# Selecting among crystals of space group R-3 that contain fluorine by band gap

The aim here is to find which of 12 crystals of space group R-3 that contain fluorine has a band gap of 10.7 eV within 0.3 eV, calculating the band gap with G0W0@PBE in VASP 6.6.1 for one candidate at a time. Before these calculations, all structures were relaxed with PBEsol. Known values of the mean atomic mass for all candidates are collected in the following table.

```
candidate  mean atomic mass (u)
LiPF6                        19
CsSbF6                       46
ZnPtF6                       47
LiAsF6                       24
AlGaF6                       26
LiBiF6                       41
CsNbF6                       42
LiNbF6                       27
LiAuF6                       40
CsBrF6                       41
NaAsF6                       26
NaPF6                        21
```

Since earlier results for crystals of space group R-3 that contain fluorine mostly pair a higher mean atomic mass with a smaller band gap, candidates were chosen with this in mind.

The search begins with CsBrF6, which gives a band gap of 7.0 eV. The value is too low, which points to a crystal with a lower mean atomic mass, and AlGaF6, whose mean atomic mass is 26 u, yields 10.7 eV. That matches 10.7 eV within the tolerance, so this crystal is the one being looked for.